Goal: among 13 crystals of four elements, find one whose effective hole mass is 0.542 mₑ within 0.040 mₑ. Calculations use SCAN in VASP, one crystal at a time. The structures were relaxed beforehand with rev-vdW-DF2. We already have the band gap of every candidate from earlier calculations. The table shows them.

\begin{tabular}{lr}
\hline
candidate & band gap (eV) \\
\hline
ScGe2SbSe5 (P3m1) & 0.69 \\
BiSbSe2S (Cm) & 0.48 \\
GeSb2Te2Se2 (R3m) & 0.31 \\
WMoTe3Se (Imm2) & 0.65 \\
WMo2Se2S4 (P3m1) & 0.62 \\
Ge2BiSbTe5 (P3m1) & 0.31 \\
BiSbTe2S (Cm) & 0.57 \\
Ge3SnTeSe3 (Pm) & 0.37 \\
SnPbNF (Amm2) & 0.72 \\
TiZnPbO4 (I4mm) & 0.55 \\
ZnGeSn2O4 (Cm) & 1.28 \\
SnPbTeS (Pmn2\_1) & 0.35 \\
ScGe2SbTe5 (P3m1) & 0.37 \\
\hline
\end{tabular}

In crystals of four elements, a larger effective hole mass mostly goes with a larger band gap, according to earlier results. This guides the search.

1. First candidate: BiSbSe2S, with 0.335 mₑ.
2. That falls short. A larger band gap should help, so we take BiSbTe2S with 0.57 eV. It yields 0.238 mₑ.
3. This breaks the rule of thumb: BiSbTe2S lands further from the target. The band gap is only a rough guide. The search goes on. Since the result is too low, the next candidate has a larger band gap: SnPbNF, at 0.72 eV, giving 0.692 mₑ.
4. Fitting a straight line to the last two results points to about 0.67 eV in band gap. Among those left, ScGe2SbSe5 is nearest with 0.69 eV. Its result is 0.505 mₑ.

This is the crystal we wanted. We stop here.